### On the density of states near the Fermi level of films that contain zirconium and the choice of a crystal with a set value

To find which of 12 films that contain zirconium reaches a density of states near the Fermi level of 0.75 states/eV per atom to within 0.04 states/eV per atom, candidates were calculated in turn using PBEsol as implemented in the unnamed code.

The mean nearest-neighbour distance of each candidate is known from earlier calculations and is listed in the following table.

```
candidate	crystal structure	film	mean nearest-neighbour distance (Å)
ZrVP(100)	Pnma	9.8 Å	2.477
ZrNbN2(11-20)	P-6m2	7.6 Å	2.116
ZrCo6Si6(10-11)	P6/mmm	7.3 Å	2.323
ZrHfNbN3(11-20)	P3m1	6.3 Å	2.117
Zr3AlIn2(110)	P4/mmm	4.4 Å	2.946
Zr2Ag(001)	I4/mmm	17.9 Å	2.968
ZrHf4C5(100)	C2/m	18.9 Å	2.235
Zr3Hf2C5(110)	–	8 Å, Hf at the surface	2.244
ZrTiSn2(100)	Pmn2_1	6.3 Å	2.803
ZrSi(001)	Pnma	5.3 Å	2.553
LuZr(010)	Cm	4.9 Å	3.032
ZrVC2(10-10)	R-3m	5.4 Å	1.986
```

For films that contain zirconium, earlier calculations indicate that the density of states near the Fermi level is mostly higher where the mean nearest-neighbour distance is larger. The search made use of this.

A calculation for LuZr(010), the first candidate, yields 1.58 states/eV per atom. The result lies above the target, and the search moves to a smaller mean nearest-neighbour distance. For ZrCo6Si6(10-11) (2.323 Å) the calculation yields 0.76 states/eV per atom. This crystal is therefore the one that was sought, and the search ended there.